We looked for the strain along [110] under uniaxial stress at which FeF2 (rutile) has a density of states near the Fermi level of 0.692 states/eV per atom, to within 0.007 states/eV per atom, using LDA in CP2K 2026.2. The structures used here had been relaxed beforehand with PBEsol. Only the settings -2, -1, 0 and +1 % were available for the runs.

At 0 %, the first calculation gave 0.585 states/eV per atom. The value was below the target. Since the direction was not yet known, we tried +1 % next and got 0.548 states/eV per atom. A linear estimate from the last two runs gave about −2.9 %. At −2 %, the nearest available setting, the result was 0.693 states/eV per atom. That result met the target of 0.692 states/eV per atom, and no further runs were made.